For BeSO4 (I-4), the volume per atom depends on the biaxial strain in the (001) plane. We look for the setting that gives 12.06 Å³, within 0.04 Å³, using PBEsol in Quantum ESPRESSO. The choice is restricted. Runs are possible at -2.4, -1.2, 0, +1.2 and +2.4 %, and not at values in between.

A first calculation at 0 % gives 11.84 Å³.

Here the result is too low. Since stretching a crystal usually gives it more volume, we can tell where to look rather than guess. The next run uses +2.4 %, and it yields 12.25 Å³.

From the last two points, a straight line predicts the target at roughly +1.3 %. At +1.2 %, the nearest available setting, we get 12.05 Å³.

The result lies within the tolerance, so no further runs are needed.